**Matching a target lattice parameter a in Sb4Te5Se (Cm) by varying the pressure**

This search looks for the pressure that brings the lattice parameter a of Sb4Te5Se (Cm) to 14.81 Å, with a tolerance of 0.03 Å, using PBE+D3(BJ) calculations run in Quantum ESPRESSO. Only the settings 0, 2, 4 and 8 GPa were available for the runs.

The initial setting is 0 GPa, and it gives 15.02 Å.

Because pressure usually shortens the lattice parameters, a result that is too high tells us which side of the range to try next. We therefore choose 2 GPa and obtain 14.83 Å.

Since this matches the target of 14.81 Å within the tolerance, no further runs are needed.